## A crystal with a target ionisation energy among films with (0001) faces that contain oxygen

I looked for a crystal among 12 films with (0001) faces that contain oxygen with an ionisation energy of 3.71 eV within 0.10 eV, calculating one candidate at a time with PBE in GPAW.

The band gap for each candidate, from earlier calculations:

| candidate | crystal structure | film | band gap (eV) |
|---|---|---|---|
| Si5Se2O8(0001) | – | 9 Å, Se at the surface | 2.384 |
| MgO(0001) | P6_3/mmc | 10.6 Å | 3.334 |
| Cu6Ag2SeO3(0001) | – | 12 Å, Se at the surface | 0.915 |
| GaIn3O6(0001) | – | 10 Å, Ga at the surface | 1.578 |
| MgSnO3(0001) | – | 10 Å, Mg at the surface | 2.817 |
| Cu6Ag2SO3(0001) | – | 12 Å, S at the surface | 0.911 |
| Ge5S4O6(0001) | – | 10 Å, S at the surface | 1.143 |
| K2O(0001) | P-3 | 18.1 Å | 0.613 |
| In2O3(0001) | – | 10 Å, In at the surface | 1.365 |
| Al2O3(0001) | R-3c | 6.6 Å | 4.888 |
| YIn3O6(0001) | – | 10 Å, Y at the surface | 1.772 |
| ScInO3(0001) | R-3 | 9.7 Å | 2.789 |

For films with (0001) faces that contain oxygen, earlier results show a higher ionisation energy mostly in those with a larger band gap. The search follows this. First candidate: MgO(0001), giving 5.53 eV. The result is above the target, so I took YIn3O6(0001), with a smaller band gap of 1.772 eV. It gives 3.75 eV. This is the crystal in question. The search is finished after two runs.